At which biaxial strain in the (0001) plane does the volume per atom of HfSnSe2S2 (P3m1) reach 22.690 Å³? We allow a tolerance of 0.080 Å³ and find the answer with PBE+D3(BJ) calculations in VASP. Before we look for an answer, keep in mind that calculations can only be run at a fixed set of settings, namely -4.5, -3, -1.5 and 0 %.

We begin at 0 %. This first run gives 23.739 Å³.

At this point the result is too high. Here a basic fact helps us: stretching a crystal usually gives it more volume. Following it, we choose -3 % for the next run and obtain 22.672 Å³. This is close enough to the target of 22.690 Å³, so the search ends after two runs.